For ScTaO4 (P-4m2), we want a volume per atom of 10.163 Å³ (within 0.010 Å³) and ask which pressure gives it. Calculations with PBEsol in GPAW were used to find out. Our choice was restricted to the settings we could actually run, which were 0, 1.5, 3 and 4.5 GPa.

The first run, at 0 GPa, gives 10.385 Å³. Since pressure lowers the volume per atom and our value was too high, it made sense to try 3 GPa next. That run gave 10.232 Å³. Following a straight line through the two latest points, the target should be at roughly 4.4 GPa. At 4.5 GPa, the closest setting available, we get 10.161 Å³. We stopped here, since this result is within the tolerance. In total the search took three runs.